Finding a target formation energy among crystals of space group R3m that contain phosphorus

The goal is a formation energy of −0.457 eV/atom, with a tolerance of 0.010 eV/atom. We go through 9 crystals of space group R3m that contain phosphorus one at a time and calculate the formation energy with PBEsol+D3(BJ) in SIESTA.

From earlier calculations, the volume per atom of every candidate is already known:

| candidate | volume per atom (Å³) |
|---|---|
| AlInP2 | 22.591 |
| Ga5As2P3 | 20.942 |
| AlGaPN | 14.896 |
| Ca3AsPO8 | 11.647 |
| Al5As2P3 | 21.172 |
| Al2AsP | 21.449 |
| In5As2P3 | 26.216 |
| Al5As4P | 22.200 |
| Ga4SbAsP2 | 22.535 |

The choice follows a trend in earlier results for crystals of space group R3m that contain phosphorus: where the volume per atom is larger, the formation energy is mostly higher as well.

For the first candidate, In5As2P3, the calculation yields a formation energy of −0.143 eV/atom. The result lies above the target. We move to a smaller volume per atom and take AlInP2 (22.591 Å³), which yields −0.296 eV/atom. To bring the result down toward the target, we choose a smaller volume per atom: Al2AsP with 21.449 Å³, giving −0.437 eV/atom. We next calculate Al5As2P3, whose volume per atom of 21.172 Å³ lies nearest to the estimate of about 21.287 Å³ from a straight line through the last two results. It gives −0.450 eV/atom. That identifies the crystal in question, which ends the search after four runs.